Which of 8 crystals of space group P-4m2 that contain selenium has an elastic constant C44 of 27 GPa, within 1 GPa? To find out, we calculate the elastic constant C44 of one candidate after another with PBEsol in VASP 6.6.1. Earlier calculations provide the mean nearest-neighbour distance for every candidate, as summarised below.

```json
[
  {"candidate": "Cd2SeS", "mean nearest-neighbour distance (Å)": 2.5607},
  {"candidate": "Cd4Se3S", "mean nearest-neighbour distance (Å)": 2.5988},
  {"candidate": "TlCuSe2", "mean nearest-neighbour distance (Å)": 2.4721},
  {"candidate": "Zn4Te3Se", "mean nearest-neighbour distance (Å)": 2.5676},
  {"candidate": "LiAl3As2Se2", "mean nearest-neighbour distance (Å)": 2.4471},
  {"candidate": "Zn2SeS", "mean nearest-neighbour distance (Å)": 2.3605},
  {"candidate": "Al3CuP2Se2", "mean nearest-neighbour distance (Å)": 2.3726},
  {"candidate": "Hg2SeS", "mean nearest-neighbour distance (Å)": 2.5847}
]
```

For crystals of space group P-4m2 that contain selenium, previous results indicate that the elastic constant C44 is mostly lower where the mean nearest-neighbour distance is larger. This trend is used to choose candidates.

The search begins with Hg2SeS. Its calculated elastic constant C44 is 21 GPa.

The result lies below the target. We therefore move to a smaller mean nearest-neighbour distance and calculate Cd2SeS (2.5607 Å), which yields 24 GPa.

To bring the value up, we go to a smaller mean nearest-neighbour distance. The candidate TlCuSe2, at 2.4721 Å, gives 27 GPa.

This is the crystal that was looked for, so the search ends here.